Among 8 films that contain tantalum, one with an electron affinity of 5.180 eV within 0.100 eV is the goal. We compute the electron affinity candidate by candidate with PBEsol in SIESTA. A prior relaxation with PBE supplies the crystal structures for these calculations.

For each candidate, earlier calculations already provide the band gap. The following table summarises these values.

| candidate | crystal structure | film | band gap (eV) |
|---|---|---|---|
| Ta2O5(010) | Pmmn | 13.1 Å | 0.858 |
| ScTaO4(001) | P2/c | 7.7 Å | 2.928 |
| YTaO4(010) | C2/c | 16.6 Å | 3.449 |
| LiTaO3(0001) | R-3 | 4.8 Å | 4.384 |
| Ba2LaTaO6(010) | C2/m | 12.3 Å | 2.767 |
| Sc2TaNbO8(010) | Cmmm | 10.4 Å | 1.841 |
| TaNbO5(100) | Pmn2_1 | 7.7 Å | 2.304 |
| Li2TaNbO6(11-20) | R-3 | 7.8 Å | 2.594 |

For films that contain tantalum, earlier results link a larger band gap to a smaller electron affinity in most cases, and the search relies on this link.

For the first candidate, LiTaO3(0001), the calculation gives 2.242 eV. Too low, so we pick a crystal with a smaller band gap. The choice is Sc2TaNbO8(010), at 1.841 eV, which gives 5.137 eV. With this result, the search has found the crystal it looks for.